Search for a target transverse speed of sound in a set of crystals of space group P4/mmm

Which of 10 crystals of space group P4/mmm has a transverse speed of sound of 4.156 km/s, within 0.100 km/s? The transverse speed of sound is calculated for one candidate at a time with MACE-MPA-0 in MACE. Previous calculations give the following mean nearest-neighbour distances for the candidates.

| candidate | mean nearest-neighbour distance (Å) |
|---|---|
| BaSnSeO2 | 2.467 |
| Mg2ZnCuO4 | 2.124 |
| Nb3Co2Cu | 2.690 |
| Ti2MnFe | 2.565 |
| Co2AgW | 2.614 |
| CdSnS2 | 2.833 |
| TiAlN2 | 2.076 |
| TaNbMo6 | 2.767 |
| TiTaC2 | 2.195 |
| Ca2SnPBr3 | 2.929 |

Earlier results for crystals of space group P4/mmm show that those with a larger mean nearest-neighbour distance mostly have a lower transverse speed of sound. This relation guides the choice of the next candidate. The first candidate is Co2AgW, with a transverse speed of sound of 2.417 km/s. The last value being too low, Mg2ZnCuO4 follows, with a smaller mean nearest-neighbour distance of 2.124 Å. It returns 3.908 km/s. Being too low, the last result points to a smaller mean nearest-neighbour distance. TiAlN2, with 2.076 Å, is calculated next and gives 5.536 km/s. The search ends without a match. Based on the results so far and the rule guiding the search, the wanted crystal should have a mean nearest-neighbour distance between 2.076 Å and 2.124 Å, yet none of the untried candidates falls in that range. The closest result was that of Mg2ZnCuO4, at 3.908 km/s.